The target is an ionisation energy of 5.728 eV within 0.030 eV. Candidates are 14 films that contain phosphorus, calculated successively with TPSS in VASP. Geometries come from an earlier relaxation with PBEsol. Each candidate's band gap, taken from earlier calculations, is listed in the table.

```
candidate            crystal structure                    film  band gap (eV)
Al2Ga4SbAsP4(11-20)                  –  8 Å, As at the surface           1.03
GaIn4Sb2P3(11-20)                  R3m                   6.4 Å           0.41
Al2Ga4BiSbP4(11-20)                  –  8 Å, Bi at the surface           0.89
Al3Ga2As3P2(100)                  Imm2                   5.9 Å           0.23
In3As2P(110)                    C222_1                  11.4 Å           1.08
Al2PN(11-20)                       R3m                   6.9 Å           1.55
Al3AsP2(010)                      Imm2                  11.7 Å           1.11
Ga3In2As4P(100)                  I-4m2                   4.1 Å           1.32
BP(10-10)                     wurtzite                   8.3 Å           0.72
GaAlP2(11-20)                     P3m1                   7.7 Å           1.87
AlGa2In2P5(010)                   Imm2                   4.0 Å           1.77
AlPO4(100)                         I-4                  10.1 Å           4.28
AlGa2SbP2(11-20)                     –  8 Å, Sb at the surface           0.94
Al5As2P3(11-20)                    R3m                   7.9 Å           1.30
```

Earlier results show that films that contain phosphorus with a larger band gap mostly have a higher ionisation energy. The selection follows this trend.

We start with AlGa2In2P5(010), whose ionisation energy comes out as 5.383 eV. Too low. A larger band gap is needed, so GaAlP2(11-20) (band gap 1.87 eV) is calculated, giving 5.744 eV. This crystal fulfils the requirement, and the search is complete after two runs.